Finding the biaxial strain in the (0001) plane that gives ZnGaAsS (R3m) a set in-plane stress

PET-MAD-S 1.6 calculations in UPET are used to find the biaxial strain in the (0001) plane at which ZnGaAsS (R3m) has an in-plane stress of -2.55 GPa, to within 0.20 GPa. The available settings are -1.6, -0.8, +0.8 and +1.6 %, and no runs can be made at other values.

Run 1 at +1.6 % yields 2.21 GPa.

The value so far is too high. Since more stretching needs more tensile stress, the next setting is +0.8 %, which gives 1.13 GPa.

The last two points put the target near -1.93 % on a straight line. Run at -1.6 %, the nearest available, gives -2.52 GPa.

This meets the target within the tolerance, and no further runs are needed.